**The band gap of films with (101) faces that contain oxygen and the search for a wanted value**

This section searches 15 films with (101) faces that contain oxygen for one with a band gap of 7.09 eV, to within 0.10 eV. Candidates are calculated one at a time with HSE06 in the unnamed code. Earlier calculations give the mean nearest-neighbour distance for each candidate, as shown in the following table.

| candidate | crystal structure | film | mean nearest-neighbour distance (Å) |
|---|---|---|---|
| GeO2(101) | P4_12_12 | 4.1 Å | 1.7561 |
| SiO2(101) | P4_12_12 | 8.2 Å | 1.6203 |
| CaMoO4(101) | I4_1/a | 14.2 Å | 1.8600 |
| CaWO4(101) | I4_1/a | 9.5 Å | 1.8680 |
| TiO2(101) | I4_1/amd | 10.5 Å | 1.8541 |
| YVO4(101) | I4_1/a | 9.1 Å | 1.7857 |
| ScVO4(101) | I4_1/a | 13.2 Å | 1.7673 |
| LaNbO4(101) | I4_1/a | 4.9 Å | 1.9074 |
| BiVO4(101) | I4_1/a | 4.7 Å | 1.7591 |
| HfO2(101) | P4_2/nmc | 5.8 Å | 2.0876 |
| Ba3Lu2O6(101) | I4/mmm | 4.2 Å | 2.2320 |
| LaZnPO(101) | P4/nmm | 3.6 Å | 2.2858 |
| Sr3Al2O6(101) | I4/mmm | 7.4 Å | 2.0123 |
| BeO(101) | P4_2/mnm | 9.3 Å | 1.5587 |
| HfGeO4(101) | I4_1/a | 4.4 Å | 1.7884 |

Earlier results for films with (101) faces that contain oxygen indicate that a larger mean nearest-neighbour distance mostly goes together with a smaller band gap. The choice of candidates was based on this.

Starting with YVO4(101), the calculated band gap is 4.77 eV. Since the result lies below the target, the next candidate should have a smaller mean nearest-neighbour distance. This is BeO(101), with 1.5587 Å, and its calculation gives 7.16 eV. This crystal therefore meets the target of 7.09 eV, and no further candidates need to be examined.